The question addressed here is what biaxial strain in the (0001) plane gives In6SbAs2P3 (P31m) a strain normal to the plane of 1.10 %, to within 0.10 %. Each step is a calculation with PBE, carried out in the unnamed plane-wave code. The available settings are limited to -2, -1, +1 and +2 %.

Run 1 is at +2 % and gives -0.98 %. The current value is too low, and a crystal that is stretched in a plane usually gets thinner across it. The search therefore continued with -1 %, which produced 0.52 %. Drawing a straight line through the last two results puts the target near -2.2 %. At -2 %, the nearest setting available, the value is 1.06 %. That lies close enough to 1.10 %, and the search stops after three runs.

All of the runs described above are given in the following table, in the order in which they were made.

\begin{tabular}{lr}
\hline
strain (\%) & normal strain (\%) \\
\hline
2 & -0.98 \\
-1 & 0.52 \\
-2 & 1.06 \\
\hline
\end{tabular}